Calculations with PBEsol in the unnamed plane-wave code are used to find the strain along [110] under uniaxial stress at which the volume per atom of CoMo2 (I4/mcm) comes to 13.611 Å³, within 0.005 Å³. The available runs cover -2.25, -1.5, -0.75 and 0 % and nothing in between.

At −2.25 %, the first calculation yields 13.516 Å³.

So far the result is too low, and stretching a crystal usually gives it more volume. That points the search toward −0.75 %, where the value becomes 13.580 Å³.

A linear estimate based on the last two runs lands at about −0.02 %, so the next run uses 0 %, the nearest available setting. It gives 13.614 Å³.

With the target reached within the tolerance, no further runs are needed. In total the search took three runs.